Task: set the pressure so that the volume per atom of SiGeO4 (C2) is 13.5 Å³, within 0.2 Å³. Method: PBE. Program: VASP 6.6.1. Runs are possible only at 0, 3, 6 and 12 GPa.

The search starts at 0 GPa. The result is 16.1 Å³. The value so far is too high. Since pressure lowers the volume per atom, the next setting is 6 GPa. It gives 13.4 Å³.

This matches 13.5 Å³ within the tolerance. The search stops after two runs. Exactly 13.5 Å³ lies at about 5.78 GPa, interpolated between the runs.